Which of 10 sulfur-doped crystals reaches a substitution energy of 2.292 eV, within 0.100 eV? PBE calculations in the unnamed plane-wave code test one candidate at a time.

From earlier calculations, the candidates have the following distances to the site's neighbours:

| candidate | crystal structure | defect | mean distance to neighbours (Å) |
|---|---|---|---|
| ZrNbN2 | P-6m2 | S-doped, cell of 36 atoms | 2.410 |
| LiF | rock salt | S-doped, cell of 54 atoms | 2.291 |
| Au2PbP2 | Cmcm | S-doped, cell of 30 atoms | 2.368 |
| Zr3CN | R3c | S-doped, cell of 30 atoms | 2.480 |
| TaWMoP3 | P3m1 | S-doped, cell of 24 atoms | 2.504 |
| Hf5C3N2 | R-3m | S-doped, cell of 30 atoms | 2.515 |
| In2AsP | P-4m2 | S-doped, cell of 32 atoms | 2.682 |
| GaAlP2 | R3m | S-doped, cell of 28 atoms | 2.469 |
| Nb4AsP3 | Cc | S-doped, cell of 32 atoms | 2.564 |
| Ca2InN | Cmcm | S-doped, cell of 32 atoms | 2.709 |

The choice is guided by earlier results for sulfur-doped crystals: a larger distance to the site's neighbours has mostly come with a lower substitution energy. The search starts with S-doped GaAlP2, which gives 0.273 eV. Since the result falls short of the target, the next candidate is chosen with a smaller distance to the site's neighbours. This is S-doped Au2PbP2, with a distance to the site's neighbours of 2.368 Å, and its calculation yields 1.006 eV. The result is too low. Next comes S-doped LiF, whose distance to the site's neighbours is smaller (2.291 Å). It gives 7.396 eV. Outcome: none. By the search rule and the results so far, the distance to the site's neighbours should lie between 2.291 Å and 2.368 Å. No remaining candidate has a distance to the site's neighbours in that interval. The nearest value came from S-doped Au2PbP2 (1.006 eV).